The density of Co3Ni2Si10 (Immm) as a function of biaxial strain in the (100) plane

We searched for the biaxial strain in the (100) plane that brings the density of Co3Ni2Si10 (Immm) to 4.92 g/cm³ within 0.01 g/cm³, calculating each setting with PBE in VASP. Calculations are available only at -3, -2, -1 and 0 %, so the answer is limited to these settings.

A first calculation at -1 % yields 4.98 g/cm³.
The value so far is too high, and since stretching a crystal usually lowers its density, the next run moved to 0 %, which gave 4.92 g/cm³.
This is within the tolerance, which ends the search after two runs.